## Finding the pressure that gives HfSnSe2S2 (Pm) a chosen lattice parameter c

Sought: the pressure at which HfSnSe2S2 (Pm) has a lattice parameter c of 6.442 Å, within 0.006 Å. Calculations with PBE+D3(BJ) in VASP 6.6.1. Calculations can be run at 0, 1, 2, 3 and 4 GPa and at no other settings.

At 1 GPa: 6.471 Å. 3 GPa comes next, because the value is too high and pressure usually shortens the lattice parameters. It yields 6.418 Å. A straight line through the last two runs reaches the target at about 2.1 GPa. The nearest available setting, 2 GPa, gives 6.443 Å. That matches 6.442 Å within tolerance, and the search stops here, after three runs.

Each run above, listed in sequence:

```
pressure (GPa)  c (Å)
1               6.471
3               6.418
2               6.443
```